Using SIESTA and WC, we sought the strain along [001] under uniaxial stress at which the density of ScTaPb2O6 (Amm2) comes to 9.006 g/cm³, with a tolerance of 0.005 g/cm³. We can run at -1, -0.5, 0, +0.5 and +1 % and at no other setting.

Starting at 0 %, we obtain 9.056 g/cm³.

So far the result is too high, and stretching a crystal usually lowers its density. The search therefore moves to +1 %, with 9.009 g/cm³.

The result is within tolerance, which ends the search after two runs.